**A search among crystals that contain tungsten for a given density**

The question is which of the 13 crystals that contain tungsten reaches a density of 8.89 g/cm³ within 0.40 g/cm³. Each candidate gets its own calculation with PET-OMAD-S in UPET 0.3.1.

The mean atomic mass of each candidate is already known:

<table>
<tr><th>candidate</th><th>structure</th><th>mean atomic mass (u)</th></tr>
<tr><td>VW3CN3</td><td>Cm</td><td>82.1</td></tr>
<tr><td>Ta2NbWO8</td><td>C2/m</td><td>63.9</td></tr>
<tr><td>TiCu6W</td><td>Pmm2</td><td>76.6</td></tr>
<tr><td>W2MoSi6</td><td>Immm</td><td>70.2</td></tr>
<tr><td>NbW4</td><td>I4/mmm</td><td>165.7</td></tr>
<tr><td>NbW</td><td>I4_1/amd</td><td>138.4</td></tr>
<tr><td>WMo</td><td>CsCl type</td><td>139.9</td></tr>
<tr><td>Ti3WSi4</td><td>Pmm2</td><td>55.0</td></tr>
<tr><td>W3Mo</td><td>Fm-3m</td><td>161.9</td></tr>
<tr><td>ScInCu2W4O16</td><td>C2</td><td>53.3</td></tr>
<tr><td>AlWSe4</td><td>Cmmm</td><td>87.8</td></tr>
<tr><td>WTeO6</td><td>P4mm</td><td>50.9</td></tr>
<tr><td>WMoC</td><td>P3m1</td><td>97.3</td></tr>
</table>

The candidates are crystals that contain tungsten. In earlier results for such crystals, a higher mean atomic mass mostly went with a higher density. This rule guides the search.

1. The search starts with Ti3WSi4, whose density is 6.31 g/cm³.
2. The result is below the target, so a crystal with a higher mean atomic mass comes next. This is VW3CN3, with 82.1 u. Its result is 12.48 g/cm³.
3. The linear estimate from the last two results is a mean atomic mass of about 66.3 u. Among the remaining candidates, Ta2NbWO8 is nearest, with 63.9 u. The result is 9.23 g/cm³.

Its value meets the target of 8.89 g/cm³. This is the crystal that was looked for.